### Matching a required net spin moment per atom within crystals that contain dysprosium

We calculate the net spin moment per atom of 9 crystals that contain dysprosium one by one with PBE in FLEUR until one lands within 0.07 μB of 1.65 μB. Before these runs, PBEsol relaxes each crystal structure. For each candidate, the density of states near the Fermi level is known from earlier calculations and appears in the following table.

```
candidate   structure  DOS within 0.2 eV of the Fermi level (states/eV per atom)
DyAl        CsCl type                                                      7.428
DyFeNi4         P-6m2                                                      1.613
DyZnPO           R-3m                                                      3.363
Dy2NiIr       Heusler                                                      6.705
DyNbS4          I-4m2                                                      2.184
LiDy4MnCd2       R-3m                                                      7.946
DyLuFe4         F-43m                                                      1.908
LiDySe2          R-3m                                                      3.513
LiDy4Cd2Fe       R-3m                                                      6.554
```

The choice draws on earlier results for crystals that contain dysprosium: where the density of states near the Fermi level is higher, the net spin moment per atom is mostly larger as well. First, DyZnPO yields 1.24 μB. Below target. Next comes LiDySe2, with a higher density of states near the Fermi level (3.513 states/eV per atom), and the result is 1.25 μB. The value undershoots, so we select LiDy4Cd2Fe, whose density of states near the Fermi level of 6.554 states/eV per atom is higher. This gives 2.56 μB. The search ends without a match. The results so far and the search rule put the wanted crystal at a density of states near the Fermi level between 3.513 states/eV per atom and 6.554 states/eV per atom, but no untried candidate falls in that range. The closest result belongs to LiDySe2, at 1.25 μB.